This search asks which strain along [001] under uniaxial stress gives NbFeSb (half-Heusler) a band gap of 0.50 eV, to within 0.01 eV. Each step is a PBE calculation in PySCF. All calculations start from crystal structures that PBEsol has already relaxed. Each candidate setting must come from this list: 0, +1.5, +3 and +4.5 %.

A first calculation at +1.5 % yields 0.45 eV.

The value falls short, but a single point gives no direction. A second run at +3 % yields 0.41 eV.

Fitting a straight line to the last two runs, we expect the target at about −0.4 %. The run at 0 %, the nearest setting, returns 0.50 eV.

That is within the tolerance, so the search stops here.